**LiGaO2 (P4/mmm) and strain along [001] under uniaxial stress: a step-by-step search for a wanted band gap**

In this example we want to find the strain along [001] under uniaxial stress at which the band gap of LiGaO2 (P4/mmm) comes to 0.82 eV, within 0.03 eV. We answer this with calculations using PBEsol in GPAW. Only -3, -2, -1 and 0 % are available as settings for the runs, and any answer must be chosen from among them.

The first run is made at 0 % and gives a value of 0.61 eV. Since the first run sat at the edge of the available settings and its value was too low, all remaining candidates lie on one side. Of these, -2 % comes next, and it gives 0.99 eV.

Using a straight line through the last two points, we estimate that the target lies at about -1.1 %. The run at -1 %, the nearest available setting, yields 0.80 eV. The result lies within the tolerance, which means the search is finished. Reaching 0.82 eV took three runs.